This entry records a search for the strain along [100] under uniaxial stress at which Ba2HfTiO6 (P4/mmm) attains a mean nearest-neighbour distance of 2.179 Å to within 0.001 Å, using PET-OMat-S in UPET. For this question the available runs cover -3, -2, -1 and 0 % only.

A first calculation at 0 % returns 2.196 Å.

The value so far is too high, and since stretching a crystal usually moves its atoms apart, the next setting to try is −1 %, which gives 2.190 Å.

A linear estimate from the last two results puts the target near −2.8 %, so the next run is at −3 %, the closest setting available, and gives 2.179 Å.

The result lies within the allowed deviation from the target, so the search ends after three runs.